## Looking for the strain along [11-20] under uniaxial stress that gives CoNi2Cu (R3m) the wanted uniaxial stress

At which strain along [11-20] under uniaxial stress does the uniaxial stress of CoNi2Cu (R3m) come to 3.650 GPa, give or take 0.400 GPa? We answer this with PBE runs in VASP. The available settings are limited to -2.4, -1.2, +1.2 and +2.4 %, and the answer must be sought among these.

The first run, at +2.4 %, gives 4.856 GPa. With the value too high and knowing that more stretching needs more tensile stress, we step over to +1.2 %. That run gives 2.670 GPa. Between +1.2 % and +2.4 %, which sit next to each other among the available settings, the result passes through 3.650 GPa, but neither run lands within the tolerance. We keep +1.2 % as the closest, at 2.670 GPa. Drawing a straight line between the two gives about +1.7 % for the target.